### The mean nearest-neighbour distance of SrC2 (I4/mmm) as a function of biaxial strain in the (100) plane

At which biaxial strain in the (100) plane does the mean nearest-neighbour distance of SrC2 (I4/mmm) reach 1.750 Å, within 0.001 Å? We answered this with calculations using PBEsol in VASP. Calculations are available only at -0.5, 0, +0.5 and +1 %, so the answer is limited to these settings.

The first run, at 0 %, gives 1.757 Å.

Given that stretching a crystal usually moves its atoms apart, a value that is too high points toward -0.5 %, and the run there gave 1.751 Å. That is close enough to the target, 1.750 Å, and the search stops here after two runs.